Locating a chosen minimum optical phonon frequency among crystals of three elements

The goal is a crystal with a minimum optical phonon frequency of 34 cm⁻¹, within 4 cm⁻¹. The candidates are 10 crystals of three elements. We compute them one after another with PBEsol in the unnamed code. The following table lists the volume per atom of every candidate from earlier calculations.

| candidate | structure | volume per atom (Å³) |
|---|---|---|
| Co3InN | Pm-3m | 10.9 |
| NiPdGe2 | P2_1/m | 14.5 |
| Si2Ge3C | P3m1 | 18.2 |
| ScAl3C3 | P6_3/mmc | 11.5 |
| GaIn6Sb7 | R3 | 33.7 |
| KIO3 | P6_3 | 24.4 |
| LiIO3 | P6_3 | 12.9 |
| TiSiO4 | F-43m | 20.5 |
| Al3Ni2Rh | P4/mmm | 12.2 |
| NaIO3 | P6_3 | 16.3 |

Previous results on crystals of three elements indicate that the minimum optical phonon frequency is mostly lower where the volume per atom is larger. The search relies on this trend.

We start with Si2Ge3C, which gives 72 cm⁻¹.

Since the value is above the target, we try KIO3, with a larger volume per atom of 24.4 Å³. This gives 36 cm⁻¹.

It matches 34 cm⁻¹ within the tolerance. The search ends after two runs.